The aim is to identify, from 12 crystals that contain zinc, a crystal whose minimum direct gap equals 2.78 eV with a tolerance of 0.08 eV. Candidates are calculated one after another with LDA+U in VASP. The geometries used here were obtained from earlier relaxations with r2SCAN.

For each candidate, the mean atomic mass is available in advance and is shown below.

| candidate | structure | mean atomic mass (u) |
|---|---|---|
| ZnCu2SiS4 | Pmn2_1 | 43.6 |
| MgZnO2 | R-3m | 30.4 |
| Li2ZnSiS4 | Pmn2_1 | 29.4 |
| ZnRh2O4 | spinel | 47.9 |
| Zn2CdWO6 | Imm2 | 52.3 |
| MgZn2CdO4 | R3m | 41.4 |
| ZnAu2SiS4 | Pmn2_1 | 77.0 |
| ZnAg2SiS4 | Pmn2_1 | 54.7 |
| CaZnO2 | R-3m | 34.4 |
| Zn3Cd2Te4Se | R3m | 101.0 |
| SrZnO2 | Cmcm | 46.2 |
| MgZn4S5 | R3m | 44.6 |

In the case of crystals that contain zinc, earlier work shows that a higher mean atomic mass is largely associated with a smaller minimum direct gap, and the search is steered accordingly.

For the first candidate, Zn3Cd2Te4Se, the calculated minimum direct gap is 0.41 eV.

As this falls short of the target, a crystal with a lower mean atomic mass is chosen next: MgZn4S5, with 44.6 u, which gives 2.45 eV.

The last two results, joined by a straight line, point to a mean atomic mass of about 35.5 u. Among the candidates left, CaZnO2 is nearest, with 34.4 u, and gives 2.61 eV.

Since the result lies below the target, the next candidate should have a lower mean atomic mass. The choice is MgZnO2 (30.4 u), giving 2.75 eV.

The target is reproduced within the tolerance, and this crystal is accordingly selected.